Search among 13 point defects in crystals that contain indium for a defect formation energy of 4.2 eV, within 0.3 eV. Each defect formation energy is calculated separately, with PBE in VASP.

From earlier calculations, the outward shift of the neighbours is known for every candidate. It is listed below.

| candidate | crystal structure | defect | mean outward shift of neighbours (Å) |
|---|---|---|---|
| AlGaIn2N4 | Cm | Al vacancy, cell of 31 atoms | 0.4 |
| AlIn3AsP3 | R3m | Al vacancy, cell of 31 atoms | −0.1 |
| GaInBAs3 | P3m1 | In-on-Ga antisite, cell of 24 atoms | 0.1 |
| In3AsPN | P3m1 | As vacancy, cell of 23 atoms | −0.2 |
| ZnInAg6 | P4/mmm | In vacancy, cell of 31 atoms | −0.1 |
| AlGaInP3 | Cm | P vacancy (next to 1 Al, 1 Ga and 2 In), cell of 35 atoms | −0.2 |
| InCuSe2 | P3m1 | Cu-on-In antisite, cell of 36 atoms | −0.2 |
| GaInN2 | R3m | N vacancy (next to 3 Ga and 1 In), cell of 27 atoms | 0.1 |
| Al2GaInO6 | R3 | In-on-Al antisite (site 1 of 2), cell of 40 atoms | 0.2 |
| AlInO3 | Cm | In-on-Al antisite (6-fold site), cell of 30 atoms | 0.2 |
| ZnIn4CdO8 | F-43m | Zn-on-In antisite, cell of 28 atoms | −0.1 |
| ScInCu2O4 | P2/m | In-on-Sc antisite, cell of 32 atoms | 0.1 |
| Al2GaInN4 | I-4 | Al vacancy (site 1 of 2), cell of 31 atoms | 0.2 |

The choice rests on earlier results for point defects in crystals that contain indium. In these, the outward shift of the neighbours and the defect formation energy mostly rise together.

The search begins with the Al vacancy in AlGaIn2N4, whose defect formation energy is 8.3 eV. The last result is too high. So a crystal with a smaller outward shift of the neighbours is next: the In-on-Ga antisite in GaInBAs3, with 0.1 Å. It gives 0.6 eV. The result is below the target. So the next pick is the In-on-Al antisite in Al2GaInO6, with a larger outward shift of the neighbours of 0.2 Å. It gives 4.4 eV. This crystal matches the target 4.2 eV. The search stops after three runs.